Search log for SiO2 (P3_221): which biaxial strain in the (11-20) plane gives a minimum direct gap of 7.665 eV, with a tolerance of 0.010 eV? Each point is an HSE03 calculation in VASP. The geometries used here come from an earlier relaxation with PBEsol. Available settings for the runs: -1.5, -0.75, 0, +0.75 and +1.5 %, and no others.

First run at 0 %: 7.740 eV. Above target so far. To find out which way to go, the next run is at -0.75 % and gives 7.774 eV. From the last two runs, a linear estimate gives roughly +1.65 %. The closest setting that can be run is +1.5 %, and it yields 7.643 eV. Results at 0 % and +1.5 % fall on either side of the target, so the search moves to +0.75 %, between them, and gets 7.695 eV. Closing this search with no hit. Best result is 7.643 eV from +1.5 %. The target, 7.665 eV, falls between the results for the adjacent settings +0.75 % and +1.5 %, and a straight line between them would reach it near +1.18 %.

All runs described above are listed below in the order they were made.

```
strain (%)	minimum direct gap (eV)
0	7.740
-0.75	7.774
1.5	7.643
0.75	7.695
```